## Screening crystals that contain indium by their effective electron mass

We wish to identify which of 13 crystals that contain indium comes within 0.020 mₑ of an effective electron mass of 0.467 mₑ. Each candidate is calculated separately in VASP with r2SCAN. It should be mentioned that the crystal structures were taken from an earlier relaxation with LDA. We start from earlier calculations, which provide the minimum direct gap of each candidate. The following table summarizes them.

```
candidate     structure  minimum direct gap (eV)
In2AsP             P3m1                    0.672
YScIn2N4           P2/m                    2.693
In2Cd3GeO8           Cm                    1.077
AlIn3B2N6          P31m                    1.270
LaScAlInO6           R3                    3.728
GaIn2Sb3           Imm2                    0.302
AlGaIn2As2P2       Pmm2                    1.394
La2Sc2InN5         C2/m                    1.289
In3As2P            Imm2                    0.629
YSc3InN5             Cm                    1.661
GaInCu2O4          P2/m                    1.109
Sc2AlIn3N6         P31m                    1.996
In2Cd3SiO8           Cm                    0.666
```

For crystals that contain indium, earlier results suggest a simple rule: where the minimum direct gap is larger, the effective electron mass is mostly larger as well. We let this rule guide the search. To begin with, we calculate AlGaIn2As2P2 and find an effective electron mass of 0.115 mₑ. We are below the target, so we look for a larger minimum direct gap. The choice falls on LaScAlInO6, with 3.728 eV, which gives 0.473 mₑ. Since the value lies within the tolerance, this is the crystal we set out to find. In total the search required two runs.